Among 13 crystals of space group R3, we seek one whose minimum direct gap is 3.27 eV within 0.10 eV, calculating candidates one by one with LDA in CP2K.

The table below lists the formation energy of each candidate, taken from calculations carried out previously.

<table>
<tr><th>candidate</th><th>formation energy (eV/atom)</th></tr>
<tr><td>Si5Ge2SnC4</td><td>0.295</td></tr>
<tr><td>ScGaIn2O6</td><td>-2.383</td></tr>
<tr><td>Sc2AlGaS6</td><td>-1.505</td></tr>
<tr><td>Sc2AlGaSe6</td><td>-1.180</td></tr>
<tr><td>ZnCdSn2O6</td><td>-1.654</td></tr>
<tr><td>Na2TiMoO6</td><td>-2.590</td></tr>
<tr><td>YBiI6</td><td>-1.341</td></tr>
<tr><td>LaAlGa2O6</td><td>-2.742</td></tr>
<tr><td>Si5Ge2PbC4</td><td>0.362</td></tr>
<tr><td>Si13Ge</td><td>0.003</td></tr>
<tr><td>Al2GaInSe6</td><td>-0.632</td></tr>
<tr><td>Si13C</td><td>0.055</td></tr>
<tr><td>Si3Ge3N8</td><td>-0.909</td></tr>
</table>

Among crystals of space group R3, a higher formation energy has generally gone together with a smaller minimum direct gap in earlier results. The search makes use of this. The calculation for YBiI6, the first candidate, yields 2.72 eV. As the result falls short of the target, the next candidate should have a lower formation energy. ZnCdSn2O6, with -1.654 eV/atom, yields 1.33 eV. With ZnCdSn2O6, the value has moved in the wrong direction, so factors other than the formation energy must play a part. The search goes on. The next candidate, LaAlGa2O6, has a lower formation energy, namely -2.742 eV/atom, since the last result was too low. Its value is 3.25 eV. This is the crystal that was sought, and the search ends after three runs.